Using r2SCAN+rVV10 in the unnamed code, the effective hole mass is calculated for candidates from 10 sheets that contain tellurium in turn until one lies within 0.10 mₑ of 3.21 mₑ. The table lists the band gap of each candidate, taken from earlier calculations.

```
candidate            form  band gap (eV)
ScInTe3      single layer          0.838
BiSbTe3          3 layers          0.606
GeBi2Te4         2 layers          0.944
CoMoTeO6         2 layers          1.575
PbBi2Te4         2 layers          0.926
WMoTe4       single layer          1.172
WTe2             3 layers          1.107
MoTe4Br      single layer          1.254
SnSb2Te2Se2  single layer          0.573
MoTe2        single layer          1.173
```

Earlier results for sheets that contain tellurium show that those with a larger band gap mostly have a larger effective hole mass. This guides the choice of the next candidate. The first candidate is ScInTe3, with an effective hole mass of 0.24 mₑ. Since the value is below the target, a crystal with a larger band gap is chosen next. This is MoTe2 (1.173 eV), which gives 0.63 mₑ. The result is too low, so the next candidate has a larger band gap: CoMoTeO6, at 1.575 eV. It gives 5.87 mₑ. Joining the two most recent results by a straight line indicates a band gap of about 1.371 eV. Among those left, MoTe4Br (1.254 eV) lies nearest and gives 0.66 mₑ. Result of the search: no match. To meet the target of 3.21 mₑ, the wanted crystal should have a band gap between 1.254 eV and 1.575 eV, judging from the computed values and the rule used to choose candidates. No untried candidate lies in this range. The best result was 0.66 mₑ, for MoTe4Br.